Selecting one of the crystals of space group Pmmm by its transverse speed of sound

The question here is which of 11 crystals of space group Pmmm has a transverse speed of sound of 2.4 km/s, to within 0.1 km/s. I calculated the transverse speed of sound of the candidates one after another with PBE, using VASP 6.6.1.

The volume per atom of every candidate is known from earlier calculations and is given in the following table.

| candidate | volume per atom (Å³) |
|---|---|
| NiIrW2 | 14.4 |
| TiVSi2 | 13.8 |
| HfVSi2 | 15.3 |
| TaCoRhRu | 13.9 |
| ZrVSi2 | 15.6 |
| ZrGeO4 | 11.6 |
| BaSrTiSnO6 | 13.4 |
| CoNiPt2 | 13.4 |
| Ta2AlCu | 16.0 |
| MnCoPd2 | 13.9 |
| Hf2TiRuN4 | 10.8 |

Among crystals of space group Pmmm, a larger volume per atom has in earlier calculations mostly gone together with a lower transverse speed of sound, and I relied on this to choose the next candidate.

I started the search with HfVSi2, whose transverse speed of sound came out as 2.7 km/s.

Since the result is above the target, the next candidate was Ta2AlCu, with a larger volume per atom of 16.0 Å³. This gave 2.4 km/s.

This agrees with 2.4 km/s within the tolerance, so no further candidates needed to be examined.